This search looks among 9 crystals that contain sulfur for one with a basal-plane Drude plasma energy of 6.265 eV, within 0.100 eV. Candidates are calculated one by one with PBEsol in VASP 6.6.1.

For each candidate, earlier calculations provide the Fermi velocity. These values are given in the table.

```
candidate	structure	mean Fermi velocity (×10⁵ m/s)
TiAgS2	P-3m1	3.357
TiS	P4/nmm	3.449
TiCuS2	P-3m1	3.494
KTiS2	P-3m1	2.862
LiTiS2	P-3m1	3.870
CuS	NiAs type	4.693
MnS	rock salt	5.741
Ti2S	CdI2 type	2.212
Sc2GeS	R-3m	4.281
```

Among crystals that contain sulfur, a higher Fermi velocity mostly goes with a higher basal-plane Drude plasma energy. This follows from earlier results and guides the search.

1. The search begins with TiAgS2. Its basal-plane Drude plasma energy is 4.224 eV.
2. This is under the target. Next is CuS, with a higher Fermi velocity of 4.693 ×10⁵ m/s. The result is 4.786 eV.
3. The result is below the target. The next choice is MnS, with a higher Fermi velocity of 5.741 ×10⁵ m/s. It gives 6.356 eV.

This is the crystal we were looking for. No more candidates are needed.